**Searching among crystals that contain zinc for a chosen density**

Goal: find which of 14 crystals that contain zinc has a density of 3.5 g/cm³, within 0.2 g/cm³. We calculate the density one candidate at a time with LDA in SIESTA. Each candidate comes with a known mean atomic mass, as follows:

| candidate | mean atomic mass (u) |
|---|---|
| Zn2SiSnP4 (I-4) | 50.2 |
| MgZnS2 (R-3m) | 38.5 |
| ZnCd3Se4 (Cm) | 89.8 |
| ZnNiPt2 (C2/m) | 128.6 |
| ZnCd2TeSe2 (Immm) | 96.0 |
| Zn5Te3Se2 (I-4m2) | 86.8 |
| ZnSiN2 (R-3m) | 30.4 |
| ZnHgSeS (P3m1) | 94.3 |
| ZnAl2Se4 (I-4) | 62.2 |
| ZnSiB2C (Pmn2_1) | 25.4 |
| ZnSiP2 (I-42d) | 38.9 |
| Zn3Te2Se (Imm2) | 88.4 |
| ZnCoTe2 (R3m) | 94.9 |
| MnZnCdTe3 (Imm2) | 102.6 |

Among crystals that contain zinc, a higher mean atomic mass mostly goes with a higher density, according to earlier results. The search uses this to pick candidates.

We start with ZnSiN2 and get 6.0 g/cm³.

That is too high, so we move to a crystal with a lower mean atomic mass: ZnSiB2C, at 25.4 u. It gives 3.5 g/cm³.

That matches 3.5 g/cm³, and the search ends with this crystal after two runs.